Goal for Fe3NiB2 (Fmm2): find the shear strain between [001] and [100] at which its mean nearest-neighbour distance reaches 2.121 Å, within 0.001 Å. We calculate this with PBEsol in GPAW. The available settings are limited to 0, +1.12, +2.25 and +3.38 %, and the answer must be sought among these.

Run 1 at +2.25 % gives 2.118 Å. That is too low, and one run doesn't show which way to go, so we tried +1.12 % next. It gives 2.121 Å. That is within the tolerance, so the search stops here after two runs.